# Finding the biaxial strain in the (001) plane that gives AlGa4AsP4 (Imm2) a target in-plane stress

The goal is the biaxial strain in the (001) plane that brings the in-plane stress of AlGa4AsP4 (Imm2) to 2.02 GPa, within 0.20 GPa. We calculate with PBEsol in VASP. The data set contains runs at -1.6, -0.8, +0.8 and +1.6 % only.

We start at +0.8 % and obtain 1.03 GPa.

The value so far is too low. Since more stretching needs more tensile stress, the search moves to +1.6 %, which gives 2.01 GPa.

With this result inside the tolerance, the search is complete.